# Target mean nearest-neighbour distance across crystals that contain silver

Among 13 crystals that contain silver, one with a mean nearest-neighbour distance of 1.87 Å, within 0.04 Å, is sought. Each candidate gets a separate PBE calculation in VASP. The table lists the known mean atomic mass of each candidate.

```
candidate   structure  mean atomic mass (u)
Y6ZnAg          P-6m2                  88.3
KAgH2O2          Amm2                  30.2
Li2AgAu       Heusler                  79.7
TiAg3            Imm2                  92.9
CaAgAs       P6_3/mmc                  74.3
Li2AgSn         F-43m                  60.1
Al5CoAg2        P-3m1                  51.2
Li2In3Ag3          Cm                  85.2
AgMo6S8           R-3                  62.7
Cu3Ag3SnBi       Pmm2                 105.2
AgSbTe2      P4_2/mmc                 121.2
Al2CuAg          Pmm2                  56.3
Co2Ag       CdI2 type                  75.2
```

Earlier results for crystals that contain silver show that a higher mean atomic mass mostly goes with a larger mean nearest-neighbour distance. This guides the choice.

The first run, on CaAgAs, yields 2.81 Å. The value exceeds the target, which points to a lower mean atomic mass. KAgH2O2, with 30.2 u, gives 1.52 Å. The last two results, joined by a straight line, place the target at a mean atomic mass of about 42.2 u. Al5CoAg2, at 51.2 u, is nearest and gives 2.70 Å. The search closes here. From the results and the rule used to pick candidates, the wanted mean atomic mass lies between 30.2 u and 51.2 u, and none of the untried crystals has a value in that range. Closest so far: KAgH2O2, with 1.52 Å.